Goal: find which of 14 crystals that contain phosphorus has a basal-plane lattice thermal conductivity at 300 K of 20 W/(m K), within 2 W/(m K). We calculate the basal-plane lattice thermal conductivity at 300 K one candidate at a time with PET-OMat-S in UPET 0.3.1.

Earlier calculations supply the transverse speed of sound of the candidates. They appear in the following table.

\begin{tabular}{lrr}
\hline
candidate & structure & transverse speed of sound (km/s) \\
\hline
CdP2O6 & P-31m & 4.0 \\
Al5InP6 & P3m1 & 3.9 \\
Al7As6P & R3m & 3.5 \\
AlGa2AsP2 & I-4m2 & 3.4 \\
Ga6SbP5 & P3m1 & 3.1 \\
Al3AsP2 & P-4m2 & 4.0 \\
In2BP3 & I-4m2 & 2.9 \\
Al2InAsP2 & I-4m2 & 3.3 \\
Ga3B2P5 & R3m & 4.1 \\
Ca2PBr & R-3m & 2.7 \\
AlGa2As2P & I-4m2 & 3.1 \\
Al4SbAs2P & R3m & 3.2 \\
Al5SbAs3P & R3m & 3.3 \\
GaBPN & P3m1 & 5.1 \\
\hline
\end{tabular}

For crystals that contain phosphorus, earlier results link a higher transverse speed of sound to a higher basal-plane lattice thermal conductivity at 300 K in most cases. That guides which candidate comes next.

Starting candidate AlGa2AsP2. Result: 28 W/(m K). Above target, so a lower transverse speed of sound is next: Al4SbAs2P (3.2 km/s) gives 33 W/(m K). The value for Al4SbAs2P drifts away from the target. The transverse speed of sound guides the search only in part, and we proceed. Since the value is too high, we try In2BP3, which has a lower transverse speed of sound (2.9 km/s). Result: 11 W/(m K). That is too low, so we move to a crystal with a higher transverse speed of sound: Ga6SbP5, at 3.1 km/s. It gives 21 W/(m K). This crystal is the one the search looks for, so it stops here.